Sought: the biaxial strain in the (001) plane that gives W3MoO12 (P4) a volume per atom of 13.86 Å³, within 0.03 Å³. All runs were made with PBE in VASP 6.6.1. No settings other than -1.5, -0.75, 0, +0.75 and +1.5 % were considered in the calculations.

The value obtained in the first run, at −0.75 %, is 14.01 Å³. The next run used −1.5 %, which gave 13.85 Å³. This setting was chosen on the side indicated by physics, since stretching a crystal usually gives it more volume and the preceding value was too high. This value lies within the tolerance, so the search was concluded after two runs. From an interpolation between the runs, exactly 13.86 Å³ is expected at about −1.453 %.